Goal: find the biaxial strain in the (0001) plane at which the minimum direct gap of GaP (R-3m) equals 0.97 eV to within 0.02 eV. Method: PBEsol calculations in VASP. Runs can be done at -1.5, -0.75, 0, +0.75 and +1.5 %, and at no other setting.

We start at 0 %. The result is 1.15 eV. The value is above the target. With only one run we cannot tell which way to move, so we try +0.75 %. The result is 1.06 eV. A linear estimate from the last two runs puts the target near +1.50 %. We use the closest available setting, +1.5 %. It gives 0.97 eV. The result meets the target of 0.97 eV within the tolerance. The search stops here.